This section looks for a surface energy of 0.750 J/m², within 0.030 J/m², among 12 films that contain tin. We compute the surface energy of each candidate separately, with MACE-MPA-0 in MACE 0.3.16.

The table below gives the mean nearest-neighbour distance of every candidate. These values come from earlier calculations.

| candidate | crystal structure | film | mean nearest-neighbour distance (Å) |
|---|---|---|---|
| CdAuSn8(010) | C222 | 11.8 Å | 2.90 |
| TaSnS2(11-20) | P6_3/mmc | 4.9 Å | 2.51 |
| SrSnP(100) | P4/nmm | 8.6 Å | 2.65 |
| SnSb(100) | I-4m2 | 11.9 Å | 3.00 |
| SnS(110) | Pnma | 7.6 Å | 2.56 |
| SnO2(110) | rutile | 13.5 Å | 2.05 |
| SnPbTe2(010) | C2/m | 6.9 Å | 3.09 |
| Ba2Sn3O8(110) | C2/m | 17.1 Å | 2.15 |
| Cd2SnPb2S5(11-20) | R3m | 4.0 Å | 2.61 |
| TiFe2Sn(110) | Heusler | 4.2 Å | 2.51 |
| ZrSnS4(110) | Imma | 10.3 Å | 2.48 |
| SnGeSiC(11-20) | P3m1 | 7.4 Å | 2.05 |

The choice follows a trend seen in earlier results for films that contain tin. Those with a larger mean nearest-neighbour distance mostly have a lower surface energy. First comes SrSnP(100). Its result is 0.644 J/m². The result is too low. We turn to a smaller mean nearest-neighbour distance and choose SnS(110) (2.56 Å). It yields 0.298 J/m². This result goes the wrong way. By the rule of thumb, SnS(110) should have come closer. Clearly the mean nearest-neighbour distance is not the only factor. The search continues. Since the result is too low, Ba2Sn3O8(110) comes next. Its mean nearest-neighbour distance of 2.15 Å is smaller. The calculation gives 0.765 J/m². This crystal meets the target of 0.750 J/m². No more candidates need testing.